Searching crystals that contain platinum for a given shear modulus

Consider 13 crystals that contain platinum. Using SevenNet-l3i5 in SevenNet, we calculate the shear modulus candidate by candidate until one reaches 59.51 GPa within 3.00 GPa. The volume per atom of every candidate is already known from earlier calculations, and the values are collected in the following table.

| candidate | structure | volume per atom (Å³) |
|---|---|---|
| Co2Ni2Pt | R3m | 12.1 |
| BaPt4O8 | R-3m | 16.5 |
| Ni2Pt3Ir5 | Cm | 14.3 |
| Mn2ZnPt | P4/mmm | 14.4 |
| CoNi2Pt | P2/m | 12.2 |
| GaPt3 | Cu3Au type | 15.4 |
| Co3PtSi3Ge | R3 | 12.2 |
| Cs4PtRhF12 | P-3m1 | 20.1 |
| Pd3Pt3Si2 | Pmmm | 14.8 |
| Pd2PtIrSi4 | Pm | 15.0 |
| Pt2Ru2SiGe | R3m | 16.0 |
| Al8CuPtRu6 | Pmmm | 13.7 |
| Cs4PtIrF12 | P-3m1 | 20.1 |

For crystals that contain platinum, earlier results indicate that volume per atom and shear modulus mostly run against each other. A larger volume per atom tends to mean a smaller value of shear modulus, and we let this steer the search.

First we calculate Ni2Pt3Ir5 and obtain a shear modulus of 89.22 GPa. This is too high, so we turn to a crystal with a larger volume per atom: BaPt4O8, whose volume per atom is 16.5 Å³. It gives 32.72 GPa. Joining the last two results by a straight line, we expect the target near a volume per atom of 15.5 Å³. The closest remaining candidate is GaPt3, at 15.4 Å³, which yields 60.87 GPa. This is the crystal we were looking for, and it took three runs to find it.